For WO3 (P6/mmm), the aim is a minimum direct gap of 1.931 eV, within 0.010 eV, and the quantity to be varied is the biaxial strain in the (11-20) plane. The calculations were carried out at the LAK level in VASP. The crystal structures had previously been relaxed with HSE06. Calculations are, however, available only at -1, 0, +1 and +2 %, so the answer must be drawn from these settings alone.

Starting at 0 %, one obtains 2.023 eV.

The value exceeds the target. Since one run alone does not reveal the direction of change, a further calculation is performed at +1 %, yielding 1.962 eV.

The direction was correct and the distance insufficient. A run at +2 %, further along, gives 1.893 eV.

Thus no available setting reproduces the target of 1.931 eV to within the tolerance. It lies between the values obtained for the adjacent settings +1 % and +2 %. The closer is +1 %, with 1.962 eV, and interpolating in a straight line between the two gives about +1.4 %.